A screen of crystals of space group P1 for a chosen formation energy

Which of 12 crystals of space group P1 has a formation energy of -2.441 eV/atom, within 0.070 eV/atom? Candidates were calculated one after another with PBEsol in SIESTA 5.4.2. Already known for all candidates, the mean atomic mass is shown below.

```
candidate     mean atomic mass (u)
Co2NiPdSi4                      49
CdPb3Te2SeS                    138
MgZnSn6O8                       58
Mg2Zn5CdO8                      38
GeSn3Se3S5                      69
Ge2BiSbTe5                     124
AlGa7C2O8                       37
YAl6GaIn4N12                    39
Pd2AsP3                         63
Mg3ZnCd2O6                      38
MgZn3Cd2O6                      45
HfSiCO6                         35
```

Guided by earlier results for crystals of space group P1, candidates were chosen on the basis that a higher mean atomic mass mostly goes with a higher formation energy among them.

We began with YAl6GaIn4N12, whose formation energy comes out as -1.001 eV/atom.

Being too high, the value calls for a lower mean atomic mass. For HfSiCO6, with 35 u, the result is -2.418 eV/atom.

Since its value matches the target of -2.441 eV/atom within the tolerance, this crystal is the one that was looked for.